# Search over pressure for a target mean nearest-neighbour distance of Ga2CuAgSe4 (I-4)

For Ga2CuAgSe4 (I-4), the question was at which pressure its mean nearest-neighbour distance would equal 2.3952 Å, within 0.0030 Å. It was answered with PBEsol calculations run in VASP. Runs were possible only at 0, 1.5, 3 and 6 GPa.

The first run, at 0 GPa, gave 2.4309 Å. At this point the result was too high. It is known that pressure usually brings the atoms closer together, so the search moved to 1.5 GPa. This gave 2.4125 Å. From the last two runs, a linear estimate placed the target near 2.9 GPa. The closest setting that could be used was 3 GPa, where the value was 2.3960 Å. That value was close enough to 2.3952 Å, and the search stopped there, having taken three runs.

Every run mentioned above appears in the table below, in the order it was made.

| pressure (GPa) | mean nearest-neighbour distance (Å) |
|---|---|
| 0 | 2.4309 |
| 1.5 | 2.4125 |
| 3 | 2.3960 |